GaN (wurtzite): adjusting the biaxial strain in the (0001) plane to obtain a set in-plane stress

This search looked for the biaxial strain in the (0001) plane that gave GaN (wurtzite) an in-plane stress of 3.882 GPa, within 0.800 GPa. The in-plane stress was calculated with PET-OMat-S, using UPET. We were able to run the calculations at -2, -1, +1 and +2 % and at no other settings.

A first run was made at +2 %. It gave 7.545 GPa.
At this point the value was too high. From physics, more stretching needs more tensile stress. Following this, +1 % was run next and gave 4.039 GPa.
This was within the tolerance of the target, so the search ended.